Adjusting the share of Si replaced by Ge to reach a set lattice parameter b in Si5SnN8 (Pm)

To establish the share of Si replaced by Ge that gives Si5SnN8 (Pm) a lattice parameter b of 2.968 Å (tolerance 0.007 Å), a series of HSEsol+SOC calculations was performed with the unnamed code. Runs are available at 0, 40, 60, 80 and 100 % and at no other settings.

The first run was performed at 100 % and gave 3.114 Å. An extreme setting was used for the first run, and its value exceeded the target. The remaining candidates therefore all lay to one side of it. Moving to 80 % gave 3.086 Å. As the shift was in the right sense but too small, the search continued to 60 %, where the value was 3.054 Å. From a linear estimate through the last two runs, the target should be reached at roughly 6 %. At 0 %, the closest accessible setting, the value was 2.971 Å. With this value inside the tolerance, the search was concluded.